# Band gap across crystals of space group C2/m that contain oxygen

I used PBE in Quantum ESPRESSO 7.5 to find which of 14 crystals of space group C2/m that contain oxygen reaches a band gap of 3.23 eV. The tolerance was 0.20 eV, and each run covered one candidate.

Each candidate's formation energy is known from earlier calculations, as follows:

| candidate | formation energy (eV/atom) |
|---|---|
| La4NiPdO8 | −2.4676 |
| Li2CoRhO4 | −1.3150 |
| LaScCu2O4 | −2.2859 |
| Li7InO4 | −1.4133 |
| Sc2Ge2O7 | −2.5243 |
| ScIn2Cu3O6 | −1.5290 |
| YAlSi2O7 | −3.0143 |
| Si3CO8 | −1.7129 |
| LiTaO3 | −2.6676 |
| YAlO3 | −3.1058 |
| LiFePd2O4 | −0.9867 |
| Cd2SeSO8 | −1.0943 |
| Lu6TaNbO14 | −3.3790 |
| Zn2AlGaIn2O8 | −1.7910 |

Among crystals of space group C2/m that contain oxygen, a higher formation energy mostly goes with a smaller band gap. That is what earlier results show. It guided my choice here.

The search began with Li2CoRhO4. That gives 0.96 eV. This falls short. La4NiPdO8 has a lower formation energy, −2.4676 eV/atom, so I tried it next. It gives 0.00 eV. The rule of thumb doesn't hold for La4NiPdO8. Its result moved away from the target, so formation energy is not the whole story. Since the value is too low, the search moves to Lu6TaNbO14, whose formation energy is lower at −3.3790 eV/atom. Its result is 3.09 eV. That matches the target of 3.23 eV. The search ends with this crystal, after three runs.